Finding the pressure that gives Cr4AlCuS8 (F-43m) a chosen mean nearest-neighbour distance

Using PBE in VASP, we vary the pressure for Cr4AlCuS8 (F-43m) until its mean nearest-neighbour distance comes to 2.237 Å, within 0.004 Å. Only the settings 0, 3, 6, 9 and 12 GPa are available for runs.

The search begins with a run at 9 GPa, which gives 2.254 Å. Because pressure usually brings the atoms closer together, a value that is too high calls for 12 GPa next. This run gives 2.236 Å.

That is within the tolerance, which ends the search after two runs. Between the runs, exactly 2.237 Å is reached at about 11.83 GPa, by interpolation.